The question is which of 14 crystals of space group R-3m that contain boron has a shear modulus of 213.2 GPa, within 4.0 GPa. We calculate the shear modulus one candidate at a time with PET-OMAD-S in UPET.

Here is the formation energy of each candidate, taken from earlier calculations:

```
candidate,formation energy (eV/atom)
Ta2NbB6,-0.75
Ti2NbB6,-1.03
Y2MgB6,-0.44
Ti2TaB6,-1.02
B6Bi,0.16
ZrTa2B6,-0.86
TiAl2B6,-0.38
VMo2B6,-0.48
AlB12C2,-0.05
ZnB12C2,0.03
YMg2B6,-0.27
TaV2B6,-0.75
Ti2VB6,-1.02
Hf2VB6,-0.91
```

The choice is guided by earlier results for crystals of space group R-3m that contain boron, where a higher formation energy usually came with a lower shear modulus.

We start with Ti2VB6. Its shear modulus is 246.0 GPa. The result is above target, so a higher formation energy is called for. TaV2B6 has -0.75 eV/atom and comes out at 214.1 GPa. This crystal fits the requirement, which wraps up the search after two runs.